### Determination of the biaxial strain in the (001) plane at which Si2P2O (Cmc2_1) attains a specified minimum direct gap

The biaxial strain in the (001) plane at which the minimum direct gap of Si2P2O (Cmc2_1) reaches 1.910 eV, within 0.020 eV, is sought. It is determined by calculations with PBE in CP2K 2026.2. The available settings are restricted to -2, -1, 0, +1 and +2 %.

At 0 %, a value of 1.754 eV is obtained. As the result is too low and a single run does not indicate the direction, a second calculation is performed at +1 %, yielding 1.841 eV. The last two runs, joined by a straight line, put the target at roughly +1.8 %. The run is made at +2 %, the nearest available setting, and gives 1.918 eV. The target of 1.910 eV is thus reached within the tolerance, and the search ends here.